# Hunting for a particular band gap among crystals of four elements

Calculations with rSCAN in GPAW 26.7.0, made one candidate at a time, are used to find which of 9 crystals of four elements reaches a band gap of 0.427 eV, within 0.100 eV. Before any of these values were calculated, the structures were relaxed using PBEsol.

What we do know beforehand is the mean atomic mass of every candidate, as follows.

```
candidate	mean atomic mass (u)
AlInSbP (P3m1)	73.63
Cs2NaScI6 (Fm-3m)	109.52
YScSi2O7 (C2)	27.46
RbK3ZnP2 (R3m)	47.16
YAl4GaN6 (Cm)	29.22
MgCd2SeS2 (Imm2)	65.37
GaInAsP (R3m)	72.61
ZrTiPb2O6 (P4/mmm)	64.95
FeCoNiPt (Pmmm)	92.14
```

Looking at earlier results for crystals of four elements, a higher mean atomic mass generally comes with a smaller band gap. This trend, limited to crystals of four elements, shapes the search.

Beginning with RbK3ZnP2, we obtain a band gap of 1.237 eV. Too high, so we turn to a higher mean atomic mass, choosing MgCd2SeS2 (65.37 u), which gives 2.061 eV. Contrary to the rule of thumb, MgCd2SeS2 takes us further from the target, a reminder that the mean atomic mass is not the whole story. We carry on. Since the value is above the target, a crystal with a higher mean atomic mass comes next. FeCoNiPt, whose mean atomic mass is 92.14 u, yields 0.000 eV. The result falls short, pointing to a crystal with a lower mean atomic mass. We take AlInSbP, at 73.63 u, and obtain 0.424 eV. This is the crystal being sought, so the search ends here.